For BaSnO3 (R-3), which pressure gives a lattice parameter c of 16.17 Å, to within 0.09 Å? Calculations with PBEsol, run in VASP, will tell us. Calculations are possible at 0, 5, 10, 15 and 20 GPa, but not at any setting in between.

The first run, at 15 GPa, gives 15.66 Å. At this stage the value is too low. We know that pressure usually shortens the lattice parameters, so we move to 5 GPa and obtain 16.64 Å. A linear estimate from the last two runs puts the target at about 9.8 GPa. The nearest setting we can use is 10 GPa, giving 16.16 Å. That is within the tolerance, so the search finishes after three runs.